Among 12 crystals that contain tin, I searched for one whose band gap is 3.88 eV to within 0.10 eV. Each candidate was calculated separately with TPSS in VASP 6.6.1. Before these calculations, I relaxed all structures with PBE. I list the candidates with their mean atomic mass, which was available before the search.

| candidate | structure | mean atomic mass (u) |
|---|---|---|
| Si5SnC4 | Cm | 30.72 |
| Sn3PbS4 | R-3m | 86.45 |
| ZrHf2SnO8 | Amm2 | 57.91 |
| SiSn | Pmma | 73.40 |
| Si2GeSn3N8 | C2 | 42.64 |
| GeSn2C2 | R3m | 66.81 |
| Li2In3Sn2Pb | Pmmm | 100.37 |
| GeSnSb4Se8 | Cm | 93.58 |
| SiSnSe4 | P2 | 77.11 |
| Si4GeSnO12 | C2 | 27.54 |
| Si2Ge3Sn | I-4m2 | 65.46 |
| Si2SnO6 | C2 | 30.10 |

Among crystals that contain tin, earlier results indicate that a higher mean atomic mass usually comes with a smaller band gap. This tells me which candidate to try.

My first calculation was for Li2In3Sn2Pb. It gave 0.00 eV.

Since the value falls short of the target, I took Si5SnC4, whose mean atomic mass is lower at 30.72 u. The result was 0.00 eV.

To bring the value up, I picked Si4GeSnO12, with a lower mean atomic mass (27.54 u), and got 3.88 eV.

This crystal is the one I was looking for.